The aim is to find the pressure at which AlB2SbP2 (P3m1) has a maximum zone-centre phonon frequency without LO shift of 711 cm⁻¹, within 4 cm⁻¹. Each run is a PBE calculation in VASP 6.6.1. A run can be set up at 0, 2.5, 5 and 10 GPa, but not at any other setting.

A first run at 0 GPa gives 693 cm⁻¹. The result of the first run, taken at an end of the available settings, is too low. This leaves the settings on one side only. With 5 GPa, the calculation gives 731 cm⁻¹.

Drawing a straight line through the last two results puts the target near 2.4 GPa. The next run is at 2.5 GPa, the nearest setting available, and gives 713 cm⁻¹. This is within the tolerance, and the search ends after three runs.